For Ag3AsS4 (Pmn2_1), the electron affinity depends on thickness of a film with (100) faces. The aim is a value of 4.583 eV, within 0.030 eV. The calculations are done with r2SCAN+D3(BJ)-ATM in the unnamed plane-wave code. The settings at which a calculation may be performed are restricted to 3.9, 7.7, 11.6 and 15.5 Å.

A first calculation at 3.9 Å gives 3.904 eV.

An end setting was tried first, and the value was too low. The remaining settings all lie on one side of it. Next comes 11.6 Å, which gives 4.487 eV.

The result came closer to the target. The next run moves further, to 15.5 Å. It yields 4.582 eV.

At 15.5 Å the value is 4.582 eV. That is within the tolerance. The search is done after three runs.